This section looks for the biaxial strain in the (100) plane that gives FeC5O5 (C2/c) a density of 2.019 g/cm³, within 0.006 g/cm³. All runs use rVV10 in the unnamed code. Calculations are available only at -2.4, -1.2, 0, +1.2 and +2.4 %.

The starting point is +2.4 %. There the value is 1.887 g/cm³. A result that is too low calls for a change of setting. The change is chosen because stretching a crystal usually lowers its density. 0 % is taken next. It yields 1.952 g/cm³. A linear estimate gives about -2.5 %. The run is made at -2.4 %, as close as the settings allow. The result is 2.016 g/cm³. This value is close enough to the target. The search is complete.